The question is which of 10 crystals that contain carbon has a minimum direct gap of 3.3 eV, within 0.1 eV. The minimum direct gap is calculated for one candidate at a time with r2SCAN+rVV10 in VASP. These calculations start from structures relaxed with rev-vdW-DF2. The following table lists each candidate with its mean atomic mass.

| candidate | structure | mean atomic mass (u) |
|---|---|---|
| B2SeC | R3m | 28 |
| SnC | P6_3/mmc | 65 |
| SiC | P6_3mc | 20 |
| PbC2O4 | P-1 | 42 |
| FeTe2C2N2 | C2/m | 52 |
| GeC | P6_3/mmc | 42 |
| SiC | P6_3/mmc | 20 |
| PbAs2Se5C | P3m1 | 85 |
| SnPbSeC | R3m | 104 |
| ZrPbCO | P3m1 | 82 |

This search draws on earlier results for crystals that contain carbon. In those, the minimum direct gap was mostly smaller when the mean atomic mass was higher. The next candidate is chosen accordingly.

The calculation for GeC comes first. Its minimum direct gap is 0.7 eV.

The result falls short. Next comes SiC (P6_3mc), with a lower mean atomic mass of 20 u. The calculation gives 3.7 eV.

This is above the target. The next candidate should have a higher mean atomic mass. The choice is B2SeC (28 u), which gives 3.3 eV.

The candidate B2SeC meets the target with 3.3 eV. The search took three runs.